The biaxial strain in the (0001) plane at which AlGaO3 (R3c) reaches a target effective hole mass

Runs with PBE in VASP are used to find the biaxial strain in the (0001) plane at which AlGaO3 (R3c) has an effective hole mass of 1.486 mₑ, to within 0.010 mₑ. Calculations are available only at the following settings: -1.6, -0.8, 0, +0.8 and +1.6 %.

The first setting tried is 0 %, and the value there is 1.512 mₑ. This is too high, and one run does not show which way to move, so a second run is made at -0.8 %. It gives 1.484 mₑ. The result agrees with the target of 1.486 mₑ within the tolerance, so the search stops here.